At which strain along [010] under uniaxial stress does the transverse strain of Ta2VMoP4 (Pm) come to -0.202 %, within 0.040 %? The following runs with PBE in VASP settle this. The workflow can run calculations only at -2, -1, +1 and +2 %.

The search begins with a run at -1 %, which gives 0.212 %. The current value is too high. Since a crystal that is stretched in one direction usually shrinks across it, the next setting has to lie on the side that corrects this, which is +1 %. It gives -0.215 %. The result is within the tolerance, which ends the search. Exactly -0.202 % would correspond to about +0.94 %, interpolated between the runs.